The aim of this search is to find which of 14 crystals of space group P31m that contain phosphorus has a band gap of 0.83 eV, within 0.06 eV. The band gap is calculated with PBEsol in Quantum ESPRESSO for one candidate at a time. The formation energy of each candidate, known from earlier calculations, is listed in the table below.

<table>
<tr><th>candidate</th><th>formation energy (eV/atom)</th></tr>
<tr><td>YSc3Ga3In2P9</td><td>−0.602</td></tr>
<tr><td>AlGa5P6</td><td>−0.427</td></tr>
<tr><td>Al3GaB2P6</td><td>−0.328</td></tr>
<tr><td>Ga6P5N</td><td>−0.373</td></tr>
<tr><td>B6Sb3AsP2</td><td>0.163</td></tr>
<tr><td>Al5GaP6</td><td>−0.543</td></tr>
<tr><td>Ga6PN5</td><td>−0.473</td></tr>
<tr><td>AlIn3B2Sb3P3</td><td>0.023</td></tr>
<tr><td>Al6P5N</td><td>−0.659</td></tr>
<tr><td>Al3Ga2InP6</td><td>−0.448</td></tr>
<tr><td>Al3Ga3SbAs3P2</td><td>−0.352</td></tr>
<tr><td>Al2In3BSb3P3</td><td>−0.086</td></tr>
<tr><td>Sc2AlGa3P6</td><td>−0.533</td></tr>
<tr><td>Al3Ga3As2PN3</td><td>−0.307</td></tr>
</table>

Among crystals of space group P31m that contain phosphorus, earlier results show that those with a higher formation energy mostly have a smaller band gap. This trend guided the choice of candidates. As a starting point, Al3Ga3As2PN3 is calculated, giving a band gap of 0.00 eV. This is too low, so a crystal with a lower formation energy is tried next: Al6P5N, whose formation energy is −0.659 eV/atom. It gives 1.41 eV. A linear estimate from the two most recent results places the target near a formation energy of −0.514 eV/atom. Among the crystals left, Sc2AlGa3P6, with −0.533 eV/atom, is closest and yields 1.41 eV. Since the result lies above the target, the next candidate should have a higher formation energy. This is Al3GaB2P6, with −0.328 eV/atom, and its calculation gives 0.82 eV. This crystal is therefore the one that was sought, found after four runs.